Calculations with PBE in GPAW 26.7.0 are used to find the biaxial strain in the (010) plane at which the strain normal to the plane of ScNbO4 (Cmmm) equals -0.63 % to within 0.10 %. No settings other than -2.4, -1.2, +1.2 and +2.4 % can be run.

Run 1 at -1.2 %: 0.57 %.
Status: the value is too high. It is known that a crystal that is stretched in a plane usually gets thinner across it. Setting +2.4 % lies on the side this indicates, and its result is -1.14 %.
The last two runs, joined by a straight line, point to roughly +1.3 %. Run at +1.2 %: -0.57 %.
This is within tolerance of the target, and the search ends.

The table below lists all runs described above, in the order in which they were made.

| strain (%) | normal strain (%) |
|---|---|
| -1.2 | 0.57 |
| 2.4 | -1.14 |
| 1.2 | -0.57 |